Calculations with HSE06@PBE in GPAW are used to identify which of 12 films with (100) faces has an ionisation energy of 6.05 eV, within 0.20 eV. The candidates are treated one at a time. Prior to these calculations, all structures were relaxed with r2SCAN. The table below gives, for each candidate, the band gap from earlier calculations.

| candidate | crystal structure | film | band gap (eV) |
|---|---|---|---|
| Cd2TeSe(100) | Pmn2_1 | 8.9 Å | 2.067 |
| InTlS2(100) | I4/mcm | 3.9 Å | 2.133 |
| Ga3Sb2P(100) | Imm2 | 8.3 Å | 1.421 |
| Pb4TeSeS2(100) | C2/m | 14.1 Å | 1.678 |
| SiGe(100) | Ama2 | 9.8 Å, H-capped | 1.595 |
| LiC(100) | Immm | 9.1 Å | 4.661 |
| AlIn2Sb3(100) | I-4m2 | 4.6 Å | 1.614 |
| RbAuI3(100) | C2/m | 11.7 Å | 1.243 |
| Zn2CdS3(100) | Cmc2_1 | 17.8 Å | 3.108 |
| Ca2ZnN2(100) | I4/mmm | 3.6 Å | 1.253 |
| AlInAsP(100) | Pmn2_1 | 8.2 Å | 2.059 |
| CaZnBiF(100) | P4/nmm | 8.4 Å | 0.551 |

Among films with (100) faces, a larger band gap has mostly gone with a higher ionisation energy in earlier results, and the search makes use of this. A first calculation for AlIn2Sb3(100) yields 5.16 eV. This is too low, so a crystal with a larger band gap is taken next: InTlS2(100), whose band gap is 2.133 eV. It gives 6.21 eV. Having reached the target after two runs, the search ends with this crystal.